**Searching crystals of space group I-42d for a target minimum direct gap**

Search over 9 crystals of space group I-42d for a minimum direct gap of 0.29 eV, within 0.07 eV. One N12 calculation per candidate, run in VASP 6.6.1.

The candidates and their volumes per atom, as found in earlier calculations, are as follows.

| candidate | volume per atom (Å³) |
|---|---|
| ZnGeAs2 | 22.34 |
| MgHgTe2 | 34.15 |
| Mg2SeS | 23.67 |
| Cd2SeS | 26.55 |
| MgGeSb2 | 30.91 |
| Zn2SeS | 20.79 |
| AgGaS2 | 21.03 |
| AlInP2 | 22.11 |
| MgGeAs2 | 24.22 |

In earlier results for crystals of space group I-42d, volume per atom and minimum direct gap mostly move in opposite directions: a larger volume per atom goes with a smaller minimum direct gap. The next candidate is chosen on that basis.

1. The search starts at MgGeAs2, which gives a minimum direct gap of 0.77 eV.
2. Too high, so a crystal with a larger volume per atom is next: MgGeSb2 (volume per atom 30.91 Å³). It gives 0.26 eV.

The result is close enough to 0.29 eV, and the search ends with this crystal.